Screening of crystals that contain gallium by elastic constant C33

The task is to find which of 13 crystals that contain gallium has an elastic constant C33 of 124.2 GPa, within 9.0 GPa. The elastic constant C33 is calculated for one candidate at a time with PET-OMat-S in UPET 0.3.1. From previous calculations, the following values of the volume per atom are known for the candidates.

| candidate | structure | volume per atom (Å³) |
|---|---|---|
| Ca2GaCuSe4 | I-42m | 28.7 |
| La2AlGaNi8 | P-6m2 | 15.0 |
| CaZn3Ga | I4mm | 19.5 |
| GaN | wurtzite | 11.8 |
| AlGaBiSb | P3m1 | 31.9 |
| AlGaSbAs | P3m1 | 26.8 |
| YGa2Pt2 | I4/mmm | 18.4 |
| Ga2CS | P3m1 | 16.5 |
| AlGaCu2Rh2Ru2 | P4mm | 13.4 |
| Mn5Ga3 | P6_3/mcm | 14.0 |
| AlGaAuP3 | P3m1 | 21.1 |
| V2GaC | R3m | 12.0 |
| CaLiGa | P-6m2 | 23.5 |

Previous results for crystals that contain gallium point to an opposing tendency, namely that a larger volume per atom mostly accompanies a lower elastic constant C33. This informs the choice. First, GaN was calculated, giving 368.8 GPa. The value lies above the target. The next calculation was for Ca2GaCuSe4, which has a larger volume per atom (28.7 Å³), and the result was 61.6 GPa. Drawing a straight line through the previous two results pointed to a volume per atom of about 25.3 Å³. Among those left, AlGaSbAs (26.8 Å³) was closest. Its result was 113.3 GPa. The result falls short of the target. The next candidate is therefore CaLiGa, whose volume per atom is smaller at 23.5 Å³. Its result was 32.5 GPa. The rule of thumb did not hold for CaLiGa, whose result lies further from the target. The volume per atom alone is not decisive, so the search proceeds. As the value is too low, the search moved to a smaller volume per atom, choosing Ga2CS (16.5 Å³). The calculation gave 118.3 GPa. This identifies the crystal in question, and no further candidates were examined.